Screening crystals of space group R-3m for a target band gap

I want to find which of the 10 crystals of space group R-3m reaches a band gap of 1.059 eV, within 0.100 eV. To answer this I calculate one candidate at a time with PBE in Elk 10.4.9. The crystal structures were relaxed beforehand with PBEsol.

Known values of the mean atomic mass for all candidates:

```
candidate   mean atomic mass (u)
NaHF2                         15
CdPbSe2                      119
ZnCuO2                        40
ZnCu                          64
Zn4CdAu2Pt                   120
InAgO2                        64
MgS2                          29
CsNaH2                        39
CsRbH2                        55
NaSbSe2                       76
```

Earlier results for crystals of space group R-3m show that those with a higher mean atomic mass mostly have a smaller band gap. This relation guides the choice among the candidates.

1. Starting with ZnCu, I obtain a band gap of 0.000 eV.
2. Since the result is below the target, I picked a crystal with a lower mean atomic mass: ZnCuO2, at 40 u. It gives 0.000 eV.
3. That is too low, so the next candidate should have a lower mean atomic mass. I chose MgS2, whose mean atomic mass is 29 u. It gives 0.998 eV.

This crystal meets the criterion, so I stopped after three runs.